Calculations with GPAW at the PBE level are applied to 15 crystals of space group Cmcm, one at a time, to find a crystal whose effective hole mass is 0.28 mₑ within 0.06 mₑ.

For each of the candidates, the band gap has already been calculated in earlier work, and these values are collected in the table below.

| candidate | band gap (eV) |
|---|---|
| Cs2AgBi | 0.754 |
| Ga2Tl2Te3Se | 0.544 |
| MgHfO3 | 3.072 |
| CsYCdTe2Se | 1.555 |
| La3NbO7 | 2.946 |
| Y2ZrO5 | 4.391 |
| K2LiSb | 0.821 |
| Si | 0.517 |
| SrScCuS3 | 0.947 |
| K2AgSb | 1.173 |
| MgMn2Se3 | 0.532 |
| K2CuAs | 1.019 |
| BaCdSeO | 1.052 |
| SrLuCuS3 | 1.345 |
| Ga2Tl2Te3S | 0.550 |

The choice of candidates was guided by earlier results for crystals of space group Cmcm, in which a larger band gap is mostly accompanied by a larger effective hole mass.

The first calculation, for SrScCuS3, returns 0.58 mₑ. Too high a result leads next to Si, whose band gap of 0.517 eV is smaller, and the calculation gives 0.30 mₑ. This crystal is therefore the one that was sought, and the search ended there.